# Locating a target Young's modulus within crystals that contain bismuth

Target: Young's modulus of 37.5 GPa, tolerance 4.0 GPa. Candidates: 12 crystals that contain bismuth. Method: PET-MAD-S 1.6. Program: UPET 0.3.1. Calculations are made one candidate at a time.

For each candidate, the mean nearest-neighbour distance from earlier calculations is as follows.

| candidate | structure | mean nearest-neighbour distance (Å) |
|---|---|---|
| TiWBi2O8 | C2 | 1.934 |
| AlGaBiSb | Pmm2 | 2.698 |
| YBi2 | Cmce | 3.185 |
| Mg3BiAs | Pmm2 | 2.733 |
| Ag3Bi2AsSe6 | P-3m1 | 2.853 |
| OsBiP | Pmn2_1 | 2.470 |
| In2CuBiSe2 | I-4m2 | 2.598 |
| Na2LiBi3S6 | P2/m | 2.720 |
| Ag9AuBi2 | Cmmm | 2.932 |
| K2BiSbTe4 | C2/m | 3.232 |
| Cs2CuBiCl6 | P4/mmm | 2.781 |
| Al3Ga3Bi2Sb3As | Cm | 2.598 |

Selection rule, valid for crystals that contain bismuth: a larger mean nearest-neighbour distance mostly indicates a lower Young's modulus, according to earlier results. For In2CuBiSe2, the first crystal calculated, the Young's modulus comes out as 49.9 GPa. Since the value exceeds the target, the search moves to a larger mean nearest-neighbour distance. AlGaBiSb, at 2.698 Å, gives 65.1 GPa. For AlGaBiSb, the deviation from the target increased, against the expected tendency. This shows that mean nearest-neighbour distance is not the only factor. The search proceeds. To lower the result, Ag3Bi2AsSe6 is chosen, whose mean nearest-neighbour distance is larger (2.853 Å). Its value is 54.1 GPa. Linear estimate: target at mean nearest-neighbour distance ≈ 3.087 Å. Nearest remaining candidate: YBi2, mean nearest-neighbour distance 3.185 Å. Result: 63.0 GPa. The result for YBi2 moved away from the target, contrary to the rule of thumb. Mean nearest-neighbour distance therefore does not determine the outcome alone. The search continues. To lower the result, K2BiSbTe4 is chosen, whose mean nearest-neighbour distance is larger (3.232 Å). Its value is 34.9 GPa. The search is complete: the crystal sought has been identified after five runs.